Among 15 crystals of three elements, a crystal with a band gap of 1.34 eV within 0.10 eV is sought. The band gap is obtained for one candidate after another from HSEsol calculations in VASP. The geometries were taken from an earlier relaxation with r2SCAN. The mean atomic masses of the candidates are known beforehand and are tabulated below.

| candidate | mean atomic mass (u) |
|---|---|
| VSn3O8 (Immm) | 45 |
| LiSbSe2 (I4_1/amd) | 72 |
| CuAgS (Cmcm) | 68 |
| V3MoSe8 (C2/m) | 73 |
| Sc3C2F (P-3m1) | 30 |
| BiSbSe3 (R3m) | 114 |
| MgZn2S3 (Cm) | 42 |
| CaSnO3 (cubic perovskite) | 41 |
| Ge2Sb2Te5 (Cm) | 114 |
| Al4GaSb5 (R3m) | 79 |
| VWO4 (Pnc2) | 50 |
| HfGaAu (half-Heusler) | 148 |
| MgCuSb (P6_3/mmc) | 70 |
| YIn3N4 (P2_1/m) | 61 |
| BaIr2B2 (I4/mmm) | 109 |

Within crystals of three elements, earlier results show a smaller band gap for most of those with a higher mean atomic mass. This serves as a guide in choosing among the candidates. Starting with HfGaAu, the calculation yields a band gap of 0.83 eV. With the result too low, a candidate with a lower mean atomic mass is selected, namely BiSbSe3 at 114 u. It yields 0.34 eV. The calculation for BiSbSe3 runs against the rule of thumb, moving the result away from the target. Other influences besides the mean atomic mass must be present. The search continues. To raise the result, the next crystal has a lower mean atomic mass: Al4GaSb5, at 79 u. Its calculation gives 1.32 eV. This crystal matches the target of 1.34 eV within the tolerance. The search ends after three runs.